**Finding the biaxial strain in the (0001) plane that gives Mg2ZnO3 (P-3m1) a chosen density**

For Mg2ZnO3 (P-3m1), we want to find the biaxial strain in the (0001) plane at which the density comes to 4.062 g/cm³, within 0.007 g/cm³. We answer this with calculations using PET-OMAD-S in UPET 0.3.1. The settings available to us are limited to -1, 0, +1 and +2 %, so the search has to stay within these values.

We begin at 0 %. This first run gives 4.014 g/cm³. The value so far is too low. We know that stretching a crystal usually lowers its density, so the next setting should lie on the side this points to. We try -1 %, which gives 4.063 g/cm³.

That result lies within the tolerance, and we can stop here. The search took two runs. An interpolation between the runs places exactly 4.062 g/cm³ at roughly -0.98 %.